Target density among crystals of three elements

Among 9 crystals of three elements, one with a density of 5.80 g/cm³, within 0.20 g/cm³, is sought. Candidates are calculated one at a time with PBEsol in VASP. The table gives the mean atomic mass, already known, for every candidate.

| candidate | structure | mean atomic mass (u) |
|---|---|---|
| Mn3GaCo4 | P4/mmm | 58.8 |
| Mn2AsP | P-6m2 | 53.9 |
| FeAuSe2 | Amm2 | 102.7 |
| ScTlTe2 | P4/mmm | 126.1 |
| In3Au2Bi | R3m | 157.9 |
| K3BrCl2 | P-3m1 | 44.7 |
| CeSO | half-Heusler | 62.7 |
| GeSnSe2 | R-3m | 87.3 |
| CoRu2Mo | P-6m2 | 89.3 |

The choice is guided by earlier results for crystals of three elements: where the mean atomic mass is higher, the density is mostly higher as well.

In3Au2Bi comes first and gives 10.63 g/cm³.

The result is too high, so CoRu2Mo follows, with a lower mean atomic mass of 89.3 u. It yields 11.25 g/cm³.

The result for CoRu2Mo goes the wrong way, showing that mean atomic mass is not all that counts. The search continues. To bring the value down, K3BrCl2 with a lower mean atomic mass (44.7 u) is calculated next: 2.32 g/cm³.

By a straight line through the last two results, the target lies at a mean atomic mass of about 62.1 u. CeSO (62.7 u) is nearest and yields 5.74 g/cm³.

The value falls inside the tolerance, so the search stops with this crystal.